Search over share of In replaced by Ga for a target Poisson's ratio in InN (zinc blende)

The question for this part of the work was at what share of In replaced by Ga the Poisson's ratio of InN (zinc blende) comes to 0.2665, within 0.0030. We answered it with PBE calculations in VASP. The set of settings we were able to run comprises 0, 25, 50, 75 and 100 % and nothing else.

At 50 %, the first calculation returned 0.2842. The result lay too high. To learn which way to move, we ran a second calculation at 75 %, giving 0.2680. That is close enough to the target of 0.2665, and no further runs were needed.